The question is which biaxial strain in the (001) plane gives Zr4In5Co2 (P2/m) a density of 7.937 g/cm³, allowing 0.020 g/cm³. It is settled by PET-OMAD-S calculations in UPET. The data cover the settings -1.5, 0, +1.5 and +3 % and no others.

Starting at 0 % yields 8.088 g/cm³.

It is known that stretching a crystal usually lowers its density. With the current value too high, the next run uses +1.5 % and yields 7.938 g/cm³. The search is complete after two runs, since the result lies within the tolerance.